The biaxial strain in the (0001) plane is sought at which GaPO4 (P3_121) has a strain normal to the plane of -0.8 % within 0.1 %. Each run is a SevenNet-0+D3(BJ) calculation in SevenNet. Settings other than -1.5, -0.75, +0.75 and +1.5 % are not available.

Starting at +0.75 % gives -0.4 %. So far the value is too high, and a crystal that is stretched in a plane usually gets thinner across it. This points to +1.5 %, which gives -0.8 %. The target of -0.8 % is met at +1.5 % with -0.8 %, after two runs.